The elastic constant C12 of crystals that contain boron and the search for a wanted value

Among 14 crystals that contain boron, we look for one whose elastic constant C12 comes to 34.19 GPa within 7.00 GPa, calculating the elastic constant C12 with PET-MAD-S 1.6 in UPET for one candidate after another. For each of the candidates, the formation energy has been determined in previous calculations. The values are as follows.

```json
[
  {"candidate": "TiNbB (P3m1)", "formation energy (eV/atom)": -0.3200},
  {"candidate": "AlB2AsP2 (P3m1)", "formation energy (eV/atom)": -0.2534},
  {"candidate": "Ga4BSb3As2 (R3m)", "formation energy (eV/atom)": -0.1354},
  {"candidate": "AlB4P5 (R3m)", "formation energy (eV/atom)": -0.3714},
  {"candidate": "YB2C2 (P4/mbm)", "formation energy (eV/atom)": -0.5907},
  {"candidate": "In4BSb2P3 (R3m)", "formation energy (eV/atom)": 0.0847},
  {"candidate": "Al5In2BN8 (P3m1)", "formation energy (eV/atom)": -0.9801},
  {"candidate": "ZrTaB2 (R-3m)", "formation energy (eV/atom)": -0.5474},
  {"candidate": "BAs (zinc blende)", "formation energy (eV/atom)": -0.0984},
  {"candidate": "InBAsP (P3m1)", "formation energy (eV/atom)": 0.0282},
  {"candidate": "TaZn2BAs4 (I-4)", "formation energy (eV/atom)": -0.0256},
  {"candidate": "B5P2N3 (R3m)", "formation energy (eV/atom)": -0.5166},
  {"candidate": "BaB6 (Pm-3m)", "formation energy (eV/atom)": -0.5294},
  {"candidate": "InBSbN (R3m)", "formation energy (eV/atom)": 0.0065}
]
```

Earlier results for crystals that contain boron show that those with a higher formation energy mostly have a lower elastic constant C12. This guides the choice among the candidates.

Taking ZrTaB2 as the first candidate, we obtain an elastic constant C12 of 84.61 GPa.

The value is above the target, and the next candidate is therefore AlB4P5, whose formation energy of −0.3714 eV/atom is higher. Its result is 51.08 GPa.

A straight line through the last two results puts the target at a formation energy of about −0.2827 eV/atom. Of the candidates left, AlB2AsP2 comes nearest, with −0.2534 eV/atom, and it gives 38.78 GPa.

That agrees with 34.19 GPa within the tolerance, so this crystal is the one we were looking for.